For 14 crystals that contain lanthanum, the aim is to find one with a Debye temperature of 145.52 K (tolerance 8.00 K). The Debye temperature was obtained one candidate at a time, using PBE in SIESTA 5.4.2.

Values of mean nearest-neighbour distance known from earlier calculations are listed below for each candidate:

| candidate | structure | mean nearest-neighbour distance (Å) |
|---|---|---|
| La2MgAu2Sn | P3m1 | 2.96 |
| LaZn3Si2 | P6/mmm | 2.70 |
| LaZnPO | P4/nmm | 2.45 |
| LaAl3Ag2 | P6/mmm | 2.83 |
| La3AlN | Pm-3m | 2.77 |
| Li2LaCd | Heusler | 3.12 |
| RbLaSeO | Pmm2 | 2.62 |
| LaSe | rock salt | 3.07 |
| LaAs | rock salt | 3.10 |
| Li2LaGa | Heusler | 2.99 |
| Ba2LaNbO6 | Fm-3m | 2.26 |
| NaLaO2 | I4_1/amd | 2.45 |
| LaPt2 | cubic Laves | 2.94 |
| LaHg | CsCl type | 3.36 |

For crystals that contain lanthanum, earlier results show that a larger mean nearest-neighbour distance mostly goes with a lower Debye temperature. This was used to guide the choice.

The search begins with LaZnPO. Its Debye temperature comes out as 323.74 K.

Too high a value is obtained, so the search moves to a larger mean nearest-neighbour distance. Li2LaCd, at 3.12 Å, gives 207.59 K.

This is too high, so a crystal with a larger mean nearest-neighbour distance is taken next: LaHg, with a mean nearest-neighbour distance of 3.36 Å. It gives 148.71 K.

This crystal meets the tolerance and is the one that was looked for.